PBEsol calculations in GPAW are used to find the biaxial strain in the (11-20) plane at which HfCo6Si2Ge4 (P-6m2) has a density of states near the Fermi level of 0.648 states/eV per atom, to within 0.004 states/eV per atom. The crystal structures had been relaxed with r2SCAN before these calculations. Calculations can be done at -2, -1, 0, +1 and +2 % only.

At 0 % the calculation gives 0.666 states/eV per atom.

Above target. To find the direction, a second run at -2 %: 0.640 states/eV per atom.

On a straight line through the last two runs, the target falls at about -1.4 %. The run at -1 %, closest to that, gives 0.649 states/eV per atom.

This is within the tolerance, so the search ends.